**Finding the pressure that gives Hf3Ti4N7 (R-3m) a chosen lattice parameter a**

The question is this. At what pressure does the lattice parameter a of Hf3Ti4N7 (R-3m) reach 3.053 Å, within 0.002 Å? We answer it with SCAN calculations in VASP 6.6.1. Calculations can be run at 0, 4, 8 and 16 GPa, and at no other setting.

The first run is at 0 GPa. It gives 3.079 Å. So far the value is too high. Since pressure usually shortens the lattice parameters, the search moves to 4 GPa. The result is 3.066 Å. A straight line through the last two runs reaches the target at about 8.0 GPa. The nearest setting available is 8 GPa. It gives 3.053 Å. That is close enough to 3.053 Å. The search stops after three runs.